## Finding a suitable maximum zone-centre phonon frequency without LO shift among crystals that contain lead

Among 8 crystals that contain lead, the aim was to find one with a maximum zone-centre phonon frequency without LO shift of 129.12 cm⁻¹, within 20.00 cm⁻¹. Each candidate was calculated separately with HSE06 in the unnamed code. Earlier calculations had given the bulk modulus for each candidate, as shown in the following table.

```
candidate	structure	bulk modulus (GPa)
SrPbO3	cubic perovskite	134
ZrPb2	Cmcm	80
PtPb2	fluorite	80
CaPbO3	R-3	120
AuPb	NiAs type	67
PbS	rock salt	57
V6SnPb	Pm-3	182
FeCo2Pb	Heusler	105
```

Since earlier results for crystals that contain lead mostly paired a higher bulk modulus with a higher maximum zone-centre phonon frequency without LO shift, this was used to decide which candidate to try.

The first calculation was for ZrPb2, and the result was 158.36 cm⁻¹. Because the result was too high, the search turned to a lower bulk modulus. AuPb, with a bulk modulus of 67 GPa, gave 142.36 cm⁻¹. This identified the crystal that had been sought, so no more candidates were checked.